We search 10 crystals of two elements for a maximum zone-centre phonon frequency without LO shift of 1171.2 cm⁻¹, within 40.0 cm⁻¹. Each candidate is calculated in turn with PBE in the unnamed plane-wave code.

The table below gives the mean nearest-neighbour distance of every candidate. These values come from earlier calculations.

```
candidate  structure  mean nearest-neighbour distance (Å)
InSn       NiAs type                               3.1109
CO2           C222_1                               1.3906
ZrHf         WC type                               3.1654
ZrO2          Pca2_1                               2.0756
GaFe3          Fm-3m                               2.4936
NbMn            Cmmm                               2.5829
YTe        rock salt                               3.0846
TiO2            Pbca                               1.8834
NiRu5         Pmn2_1                               2.6227
SiO2          P3_221                               1.6254
```

Earlier work on crystals of two elements shows a trend. A larger mean nearest-neighbour distance mostly comes with a lower maximum zone-centre phonon frequency without LO shift. The next candidate is chosen with this in mind.

For InSn, the first candidate, the maximum zone-centre phonon frequency without LO shift is 115.8 cm⁻¹. Too low. The next candidate should have a smaller mean nearest-neighbour distance. SiO2, at 1.6254 Å, gives 1130.1 cm⁻¹. A straight line through the last two results puts the target at a mean nearest-neighbour distance of about 1.5652 Å. Of the crystals left, CO2 comes nearest, with 1.3906 Å. It gives 1197.5 cm⁻¹. This is the crystal that was looked for. The search took three runs.